Using GPAW 26.7.0 with PBE, we determine the share of As replaced by P at which the lattice parameter b of Al5Sb2As3 (C2) comes to 5.7846 Å, allowing a tolerance of 0.0070 Å. Runs are limited to 0, 33.3, 66.7 and 100 %, and no intermediate settings are available.

We begin at 0 %, which gives 5.9275 Å. A value that is too high at the outermost setting leaves only one direction for the search. The next run therefore used 33.3 %, and the value obtained was 5.8799 Å.

A linear estimate from the last two results places the target near 100 %. We therefore run at 100 %, the closest available setting, and obtain 5.7853 Å. The deviation from the target is now within the tolerance. In all, three runs were made.